A search through crystals of four elements for a wanted minimum direct gap

In this section I try to find which of 10 crystals of four elements has a minimum direct gap of 0.5 eV to within 0.1 eV, calculating the minimum direct gap of one candidate after another with revPBE+D3(BJ) in SIESTA.

For each of the candidates, the formation energy had already been calculated previously, and the values are listed below.

| candidate | formation energy (eV/atom) |
|---|---|
| Ga3SbAsP (Imm2) | −0.20 |
| SrMgTeSe (R3m) | −1.54 |
| CaMgTeSe (R3m) | −1.53 |
| Al8Te2Se3S3 (P3m1) | −0.63 |
| Cs2IBrO6 (Cm) | −0.98 |
| MgCd2Te2Se (P3m1) | −0.46 |
| In8Te2Se3S3 (P3m1) | −0.48 |
| ZnCd2Te2Se (P3m1) | −0.26 |
| Ga8Te2Se3S3 (P3m1) | −0.57 |
| BaMgTeSe (R3m) | −1.51 |

Earlier results for crystals of four elements show that those with a higher formation energy mostly have a smaller minimum direct gap, and this trend was used to guide the choice of candidates.

The first candidate is Cs2IBrO6, whose minimum direct gap comes out as 2.7 eV. As this is too high, a crystal with a higher formation energy was needed, so Ga3SbAsP (formation energy of −0.20 eV/atom) came next and gave 0.5 eV. Since this result lies within the tolerance, this crystal is the one being looked for, and the search was complete after two runs.